Setting the density of PbBi2Te4 (I-4m2): a search over pressure

The question is which pressure brings the density of PbBi2Te4 (I-4m2) to 7.728 g/cm³, within 0.050 g/cm³. Calculations with optB88-vdW in SIESTA 5.4.2 answer it. Runs are available only at 0, 1.5, 3 and 6 GPa.

First run, at 0 GPa: 7.162 g/cm³. The last result was too low. Given that pressure raises the density, 3 GPa is chosen next. It yields 7.697 g/cm³. The result lies within tolerance. Total: two runs.